We seek the biaxial strain in the (100) plane at which the volume per atom of SiGe (C2/m) comes to 20.819 Å³, within 0.050 Å³. Each run is a calculation with Tersoff in LAMMPS. Runs are possible at -1.5, -0.75, 0, +0.75 and +1.5 % and at no other setting.

We begin at +1.5 %. The result is 21.743 Å³. The current value is too high. Since stretching a crystal usually gives it more volume, the setting should move accordingly. The next run uses 0 %. Its value is 21.274 Å³. A linear estimate from the last two runs puts the target near -1.46 %. We run at -1.5 %, the closest available setting, and obtain 20.808 Å³. This value is close enough to the target of 20.819 Å³. No further run is needed.

The table below lists all runs described above in the order in which they were made.

| strain (%) | volume per atom (Å³) |
|---|---|
| 1.5 | 21.743 |
| 0 | 21.274 |
| -1.5 | 20.808 |